For MoSi2C3 (Imm2), I need the strain along [100] under uniaxial stress that brings the volume per atom to 11.41 Å³, within 0.01 Å³. The runs use PBE in SIESTA 5.4.2. I can only run the calculation at -2.25, -1.5, -0.75 and 0 %.

The first run, at 0 %, gives 11.52 Å³.

The value so far is too high. Since stretching a crystal usually gives it more volume, I moved to -1.5 %, which gave 11.42 Å³.

That meets the target of 11.41 Å³, and I end the search.